# Matching a target bulk modulus in ZnSiN2 (P3m1) through the biaxial strain in the (0001) plane

At what biaxial strain in the (0001) plane does ZnSiN2 (P3m1) get a bulk modulus of 196.87 GPa, within 2.00 GPa? Calculations with PBEsol in Quantum ESPRESSO answer that. Runs were only possible at -2, -1, 0, +1 and +2 %, so the answer is limited to those points.

The first run, at 0 %, gives 185.67 GPa.

Since the value is too low and a single point gives no direction, I tried -1 % next, which gives 196.78 GPa.

That meets the target: -1 % gives 196.78 GPa, after two runs.